# Target ionisation energy for CaF2 (Pnma): scan of thickness of a film with (001) faces

At which thickness of a film with (001) faces does the ionisation energy of CaF2 (Pnma) reach 8.411 eV within 0.070 eV? Determined by calculations with LDA in VASP. Crystal structures relaxed with PBEsol before these calculations. Of all settings, only 3.5, 7, 10.4 and 13.9 Å can be used for runs.

The first run, at 13.9 Å, gives 8.026 eV. The first run used the extreme setting, and its value was too low, so only settings on one side remain. Next is 10.4 Å, giving 8.091 eV. The step helped but not enough. Continuing to 7 Å gives 8.431 eV. The search is complete after three runs, as this result lies within tolerance.